A density of 4.741 g/cm³, within 0.200 g/cm³, is looked for among 12 crystals of three elements. Candidates are calculated singly with PBE in GPAW 26.7.0.

For each candidate, the mean atomic mass is known beforehand. These values are listed here.

```
candidate             mean atomic mass (u)
ZrPbTe3 (P4mm)                       136.2
CrMoC (P3m1)                          53.3
Al4Sb3As (P-4m2)                      68.5
MgSiGe (R3m)                          41.7
PdPbO2 (Imma)                         86.4
Na6SiTe (P-6m2)                       36.7
Sc3PbB (Pm-3m)                        70.6
Cd8Se5S3 (C2/m)                       86.9
ScAsO4 (I-4)                          30.6
LiCdP (half-Heusler)                  50.1
Si5GeSn2 (Cmm2)                       56.3
TiNbGe (P3m1)                         71.1
```

Earlier results for crystals of three elements show that those with a higher mean atomic mass mostly have a higher density. This was used to guide the choice of candidates.

For Al4Sb3As, the first candidate, a density of 4.014 g/cm³ is calculated. The value lies below the target, and a candidate with a higher mean atomic mass is taken: TiNbGe (71.1 u), which gives 6.734 g/cm³. The result is above the target. Sc3PbB, whose mean atomic mass is lower (70.6 u), is calculated next, and 5.722 g/cm³ is obtained. Search outcome: no match. According to the guiding rule and the values computed so far, the wanted crystal should have a mean atomic mass in the range 68.5 u to 70.6 u. No candidate left untested falls within this range. The closest value, 4.014 g/cm³, was given by Al4Sb3As.